Here we search 10 crystals that contain nickel for one with a net spin moment per atom of 1.407 μB, accepting a deviation of 0.050 μB. The calculations, made one candidate at a time, use rSCAN in VASP. All structures had been relaxed beforehand, using r2SCAN. The following table gives the density of states near the Fermi level for every candidate. These values were obtained in earlier calculations.

| candidate | DOS within 0.2 eV of the Fermi level (states/eV per atom) |
|---|---|
| Co2Ni (CdI2 type) | 0.87 |
| Fe2Ni (CdI2 type) | 0.92 |
| CoNi (NiAs type) | 0.99 |
| Mn2Ni5Pt (P4/mmm) | 0.51 |
| NiBiO3 (R3m) | 0.13 |
| Ni7Sb (Fm-3m) | 1.15 |
| FeCoNiPt (P4mm) | 0.56 |
| TiFeNiPt (P4mm) | 0.76 |
| CoNi2Ir3Si3 (P3m1) | 0.48 |
| FeNi2Ir3Si3 (P3m1) | 0.48 |

Earlier results for crystals that contain nickel show that those with a higher density of states near the Fermi level mostly have a larger net spin moment per atom. We use this trend to guide our choice.

1. We begin with Fe2Ni. Its net spin moment per atom comes out as 2.107 μB.
2. The result exceeds the target. Following the rule of thumb, we move to a lower density of states near the Fermi level and calculate FeCoNiPt, whose density of states near the Fermi level is 0.56 states/eV per atom. The result is 1.555 μB.
3. The result lies above the target. We therefore turn to CoNi2Ir3Si3, which has a lower density of states near the Fermi level of 0.48 states/eV per atom, and obtain 0.251 μB.
4. A straight line through the last two results places the target at a density of states near the Fermi level of about 0.55 states/eV per atom. Of the remaining candidates, Mn2Ni5Pt comes nearest, with 0.51 states/eV per atom, and it gives 1.366 μB.

This is the crystal we were looking for, and the search ends here after four runs.